At which share of Nb replaced by Cr does TaNbN2 (P-6) reach a density of 10.51 g/cm³, within 0.02 g/cm³? We settle this with SevenNet-0 calculations done in SevenNet. We can run the calculation at 0, 33.3, 66.7 and 100 %, but not at settings between these values.

The first run, at 0 %, gives 10.75 g/cm³. The first run already used the setting at the end of the range, and its value came out too high. Only settings on one side remain, so the next run used 33.3 %, which gave 10.51 g/cm³. That result falls inside the tolerance, and the search ends after two runs.